### Finding the biaxial strain in the (010) plane that gives La2IrSn4 (Amm2) a chosen volume per atom

This part searches for a value of the biaxial strain in the (010) plane that brings the volume per atom of La2IrSn4 (Amm2) to 26.3 Å³. Results within 0.1 Å³ count as a match. The method is PBEsol, and the program is GPAW. Runs are possible only at the following settings: 0, +1, +2 and +3 %.

I started at 0 %. This gives 26.0 Å³.

So far the result is too low. Since stretching a crystal usually gives it more volume, the next setting should be +1 %. The run with +1 % gives 26.3 Å³. This is within the tolerance. The search is complete.